Calculations with PBE in the unnamed code are used to determine the biaxial strain in the plane normal to [001] at which GaAs (rock salt) attains a volume per atom of 20.13 Å³, to within 0.05 Å³. The search is confined to the settings -0.16, 0, +1.69 and +3.15 %, since these are the only ones at which a run can be made.

We begin at 0 %, where the calculation gives 19.61 Å³.
It is known that stretching a crystal usually gives it more volume. With the current value too low, this fixes the side on which the search must continue, and the run with +1.69 % returned 20.11 Å³.
This lies within the tolerance, and the search ends here.